### A target minimum direct gap among crystals of space group Pmm2

Which of 9 crystals of space group Pmm2 has a minimum direct gap of 0.770 eV, within 0.090 eV? Candidates are calculated one at a time with LDA using Quantum ESPRESSO. For reference, the table gives the volume per atom of all candidates. The numbers are from earlier calculations.

```
candidate   volume per atom (Å³)
MgPbSeS                     29.0
Zr3TiO8                     10.5
Al6Sb2As3P                  23.8
Si4Ge3Sn                    22.0
Zr3TiSe8                    22.0
BaSrHfTiO6                  12.9
LaNbPb2O6                   16.5
ZrTiPb2O6                   13.2
YScAl2N4                    10.4
```

Candidates are chosen with one trend in mind. In earlier results for crystals of space group Pmm2, those with a larger volume per atom mostly show a smaller minimum direct gap.

For LaNbPb2O6, the first candidate, the minimum direct gap is 1.919 eV. The last result is too high. A larger volume per atom should help, so Al6Sb2As3P (23.8 Å³) is calculated. It gives 0.772 eV. This crystal meets the target. No further candidates were checked.